## Locating the share of Hf replaced by Zr at which Hf4Nb2C3N3 (Pm) reaches a set lattice parameter c

The aim is to find the share of Hf replaced by Zr at which Hf4Nb2C3N3 (Pm) has a lattice parameter c of 7.835 Å, to within 0.004 Å. Calculations use PBEsol in VASP. Calculations can be done at 0, 25, 50, 75 and 100 % only, which sets the resolution of the answer.

A first run at 0 % yields 7.761 Å. Run one was made at the edge of the available settings. Its value was too low, which leaves settings on one side only. Setting 50 % comes next and gives 7.794 Å. The last step went the right way but not far enough, so we continue to 75 %. It gives 7.818 Å. The straight line through the last two results meets the target at roughly 93 %. Running at the nearest setting, 100 %, gives 7.837 Å. This is within the tolerance, so the search stops here.